Selecting from sheets that contain selenium by minimum direct gap

Which of 9 sheets that contain selenium has a minimum direct gap of 0.98 eV, to within 0.02 eV? We calculate the minimum direct gap with optB86b-vdW in VASP, one candidate at a time. For each candidate, the table lists the mean nearest-neighbour distance from earlier calculations.

```
candidate                      form  mean nearest-neighbour distance (Å)
GeSb2Te2Se2            single layer                                 2.87
Sc2Te2Se               single layer                                 2.83
GeSe                   single layer                                 2.55
InSbTeSe2              single layer                                 2.83
SiSeS                  single layer                                 2.38
BiSbSe3                single layer                                 2.87
SnSeS        turned 180°, S over Se                                 2.65
WSe2                       2 layers                                 2.54
SnSe                       2 layers                                 2.74
```

Among sheets that contain selenium, a larger mean nearest-neighbour distance has mostly gone together with a smaller minimum direct gap in earlier results, and this guides our choice.

We begin with SiSeS, for which the calculation gives 1.41 eV.

This is too high, so we turn to a crystal with a larger mean nearest-neighbour distance: SnSeS, whose mean nearest-neighbour distance is 2.65 Å. It gives 0.97 eV.

This crystal meets the requirement, which completes the search.